**Finding the strain along [11-20] under uniaxial stress at which NbWC (P3m1) attains a target transverse strain**

To find the strain along [11-20] under uniaxial stress that gives NbWC (P3m1) a transverse strain of −0.117 % within 0.020 %, I ran a series of vdW-DF-C09 calculations with SIESTA 5.4.2. Only a fixed set of settings could be run, namely -1, -0.5, +0.5 and +1 %.

At −0.5 %, the first calculation yielded 0.119 %. The last result was too high, and because a crystal that is stretched in one direction usually shrinks across it, the following run used +1 %. It returned −0.239 %. From a straight line through the previous two runs, I estimated about +0.49 %. The nearest setting available was +0.5 %, where the value came out as −0.121 %. The result meets the target of −0.117 % within the tolerance, which ended the search after three runs.